At which strain along [010] under uniaxial stress does TiNiPt2Si4 (Pm) reach a volume per atom of 14.89 Å³, within 0.01 Å³? This is determined by calculations with PBE in CP2K. Calculations are available only at 0, +0.75, +1.5 and +2.25 %.

A first calculation at +2.25 % gives 14.92 Å³. Value so far: too high. Physically, stretching a crystal usually gives it more volume. The search therefore moves to +0.75 %, with the result 14.86 Å³. The last two runs, joined by a straight line, give an estimate of +1.50 %. At +1.5 %, the nearest setting available, the result is 14.89 Å³. This value meets the target within the tolerance, and the search is finished after three runs.